We look for the biaxial strain in its plane that brings the band gap of Mo2SeS3 (single layer) to 1.695 eV within 0.010 eV, calculating with PBEsol in GPAW 26.7.0. Calculations are available only at the following settings: 0, +0.5, +1 and +2 %.

Starting at +2 %, the result is 1.364 eV. At the outer end of the range, the first run fell short of the target. This leaves one direction open, and the protocol continues with +0.5 %. The value obtained there is 1.663 eV. The last step was not yet far enough. The next setting, 0 %, lies beyond it and gives 1.717 eV. No available setting meets the target. The neighbouring settings 0 % and +0.5 % give results on either side of 1.695 eV, yet both fall outside the tolerance. Of the two, 0 % comes closest at 1.717 eV, and linear interpolation places the target at about +0.20 %.

For reference, every run from the steps above is collected here in the order it was made.

| strain (%) | band gap (eV) |
|---|---|
| 2 | 1.364 |
| 0.5 | 1.663 |
| 0 | 1.717 |